The density of Co (fcc) is to be brought to 8.921 g/cm³, within 0.008 g/cm³, by choosing the strain along [111] under uniaxial stress. MACE-MPA-0 calculations in MACE 0.3.16 are used. Runs can be made at -0.75, 0, +0.75 and +1.5 % only.

The first run is made at +0.75 %. The result is 8.938 g/cm³.

The result so far was too high. Since stretching a crystal usually lowers its density, the next run used +1.5 %. It gave 8.896 g/cm³. The search ended without a suitable setting. The settings +0.75 % and +1.5 % are neighbours, and the target lies between their results. Neither result is within the tolerance. The closest is +0.75 %, with 8.938 g/cm³. Linear interpolation places the target of 8.921 g/cm³ at about +1.05 %.